At which pressure does the density of CrPtTe4 (P2/m) come to 9.2 g/cm³, within 0.1 g/cm³? This is determined with rev-vdW-DF2 in VASP 6.6.1. Computations were restricted to 0, 2, 4 and 8 GPa.

The calculation at 0 GPa comes first and gives 8.2 g/cm³. As pressure raises the density and the result so far is too low, the search moves to 4 GPa, giving 8.8 g/cm³.

A linear estimate from the last two runs puts the target at about 6.7 GPa. The nearest setting available is 8 GPa, which gives 9.2 g/cm³. This meets the target within tolerance, which ends the search.